## A target electron affinity among films that contain oxygen

The aim was to find, among 11 films that contain oxygen, one whose electron affinity is 2.136 eV to within 0.200 eV, calculating candidates one after another with HSEsol in the unnamed plane-wave code. Each structure was first relaxed with PBEsol, and these calculations started from the result.

The band gap of every candidate is available from earlier calculations and is collected here.

| candidate | crystal structure | film | band gap (eV) |
|---|---|---|---|
| Ba6Sn3Pb3S4O14(100) | – | 9 Å, S at the surface | 1.003 |
| HgSO4(100) | Pmn2_1 | 9.8 Å | 3.069 |
| TiO2(100) | P2_1/c | 4.7 Å | 3.867 |
| MgO(001) | rock salt | 12.6 Å | 5.084 |
| BaSrZn2S2O2(010) | Amm2 | 5.8 Å | 3.171 |
| VTlO3(010) | Pbcm | 21.9 Å | 3.838 |
| Hf2Ti2TeO7(100) | – | 12 Å, Te at the surface | 1.239 |
| Zn3CdO4(100) | – | 11 Å, Cd at the surface | 2.119 |
| ScZnAlO4(11-20) | R3m | 8.0 Å | 4.724 |
| HfTiO4(100) | – | 12 Å, O at the surface | 5.202 |
| CuScO2(11-20) | P6_3/mmc | 4.8 Å | 3.226 |

The choice is guided by earlier results for films that contain oxygen, in which a larger band gap mostly came with a smaller electron affinity.

A first calculation for MgO(001) yields an electron affinity of 1.127 eV. The value is below the target, and the next candidate therefore has a smaller band gap. For TiO2(100), with 3.867 eV, the result is 4.918 eV. A linear estimate from the last two results points to a band gap of about 4.760 eV. Among those left, ScZnAlO4(11-20) (4.724 eV) is closest, with a result of 2.228 eV. The target, 2.136 eV, is thus matched within the tolerance, and the search ends with this crystal after three runs.